Screening of crystals with the half-Heusler structure that contain gallium for a given minimum direct gap

Among 8 crystals with the half-Heusler structure that contain gallium, one with a minimum direct gap of 0.389 eV (tolerance 0.030 eV) is sought. Candidates are calculated one by one using r2SCAN in VASP 6.6.1. The candidates and their volumes per atom, as obtained in earlier calculations, are listed here.

| candidate | volume per atom (Å³) |
|---|---|
| TaGaPt | 18.2 |
| MgScGa | 22.3 |
| TiGaAu | 18.5 |
| NbGaPt | 18.2 |
| HfGaAu | 20.0 |
| LiGaSi | 16.7 |
| ZrGaAu | 20.5 |
| LiGaC | 10.1 |

Earlier results for crystals with the half-Heusler structure that contain gallium show that those with a larger volume per atom mostly have a smaller minimum direct gap. This guides the choice of candidates.

1. The first candidate is HfGaAu. Its minimum direct gap comes out as 1.168 eV.
2. Since the result is above target, MgScGa is chosen for its larger volume per atom of 22.3 Å³. It gives 0.408 eV.

The search ends here with this crystal. Total: two runs.